We now ask which of 12 crystals of space group Amm2 has a longitudinal speed of sound of 2.81 km/s, within 0.20 km/s, calculating the longitudinal speed of sound for one candidate at a time with MACE-MPA-0 in MACE.

The table below gives the mean nearest-neighbour distance of every candidate, taken from earlier calculations.

```
candidate,mean nearest-neighbour distance (Å)
W2MoN3,2.1574
TlSn2SbO6,2.1310
ScZrAgHg5,2.9848
SnPbBiSbCl2O4,2.4133
WMo5C6,2.1889
Mg4TeS3,2.5224
Al4SbAs3,2.4954
Ge7C,2.2378
SnPbBi2Cl2O4,2.4972
Ba2TiPbO6,2.1503
Ga3Au,2.7300
GaIn3SbP3,2.5221
```

For crystals of space group Amm2, earlier results suggest that the mean nearest-neighbour distance and the longitudinal speed of sound tend to move in opposite directions: a larger mean nearest-neighbour distance mostly comes with a lower longitudinal speed of sound. This helps us choose among the candidates. For the first candidate, Mg4TeS3, the longitudinal speed of sound comes to 5.09 km/s. This is too high, so a crystal with a larger mean nearest-neighbour distance is chosen next: ScZrAgHg5, with a mean nearest-neighbour distance of 2.9848 Å. It gives 2.88 km/s. With this result inside the tolerance, we have found the crystal we were looking for.